Finding the biaxial strain in the (001) plane that gives GaIn3P4 (Pmm2) a chosen minimum direct gap

The question here is which biaxial strain in the (001) plane sets the minimum direct gap of GaIn3P4 (Pmm2) to 1.599 eV, within 0.020 eV, and we answer it with HSE06@PBE calculations in GPAW. The calculations start from crystal structures relaxed with PBEsol. The available settings are -1.5, 0, +1.5 and +3 %, and no others.

At 0 %, the first run yields 1.564 eV. The result falls short of the target, but one run alone does not indicate the direction. A second run at +3 % gives 1.209 eV. The result moves away from the target. A run on the other side, at −1.5 %, gives 1.607 eV. The result meets the target within the tolerance, and the search stops after three runs. The runs, interpolated, give about −1.22 % for exactly 1.599 eV.